## Finding the right pressure for a chosen mean nearest-neighbour distance in SnPbTeS (P4/mmm)

At which pressure does the mean nearest-neighbour distance of SnPbTeS (P4/mmm) reach 3.09 Å, within 0.01 Å? Calculations with PBE in VASP can answer this. Runs were possible at a fixed set of settings only. These were 0, 1, 2 and 3 GPa.

We start at 0 GPa. The result is 3.11 Å.

The current value is too high. Here the physics helps, since pressure usually brings the atoms closer together. The next setting is therefore 2 GPa. It gives 3.07 Å.

Draw a straight line through the last two points. It reaches the target near 1.0 GPa. At 1 GPa, the nearest option, the result is 3.09 Å.

This is close enough to the target of 3.09 Å. The search stops after three runs.